At which strain along [100] under uniaxial stress does the volume per atom of FeNi4 (C2/m) come to 10.606 Å³ within 0.010 Å³? This was determined from a series of EAM calculations performed with LAMMPS. Runs are available at -0.8, 0, +0.8 and +1.6 % and at no other settings.

The first run, at 0 %, gives 10.642 Å³. Given that stretching a crystal usually gives it more volume, and that the value found so far is too high, the search continues at -0.8 %. The result there is 10.587 Å³. Between the neighbouring settings -0.8 % and 0 % the result passes through the target of 10.606 Å³, but neither setting itself comes within the tolerance. The best available result is therefore that for -0.8 %, 10.587 Å³. On a linear interpolation, the target corresponds to about -0.52 %.